A crystal with a given degree of spin polarisation near the Fermi level among crystals that contain iron

Which of 14 crystals that contain iron has a degree of spin polarisation near the Fermi level of 60 %, within 2 %? The degree of spin polarisation near the Fermi level is calculated one candidate at a time with WC in GPAW. All structures had first been relaxed using r2SCAN.

Known values of the mean atomic mass for all candidates:

| candidate | mean atomic mass (u) |
|---|---|
| NbFePb2O6 (P4/mmm) | 65.91 |
| Fe2O3 (R-3c) | 31.94 |
| SrLuFe2O5 (P4/mmm) | 50.47 |
| Fe3Pd3Pt2 (P-4m2) | 109.62 |
| BiFeO3 (R3c) | 62.56 |
| Mg2FeBr6 (Fm-3m) | 64.88 |
| FeHO2 (Cmcm) | 22.21 |
| FeCu3Se2S2 (Cmm2) | 58.57 |
| MnFeCo2Ni4 (Pmm2) | 57.93 |
| Fe3Ni3Pt2 (P-4m2) | 91.72 |
| La2AlFeO6 (P4/mmm) | 45.66 |
| CaFeSbF (P4/nmm) | 59.17 |
| SrYFe2O5 (P4/mmm) | 40.91 |
| Ba2NbFeO6 (P4/mmm) | 51.94 |

Among crystals that contain iron, earlier results link a higher mean atomic mass to a higher degree of spin polarisation near the Fermi level in most cases. We use this to choose.

Fe2O3 is calculated first. The degree of spin polarisation near the Fermi level is 20 %. Too low. Next is Fe3Ni3Pt2, whose mean atomic mass is higher at 91.72 u. The result is 59 %. This is the crystal sought. The search ends after two runs.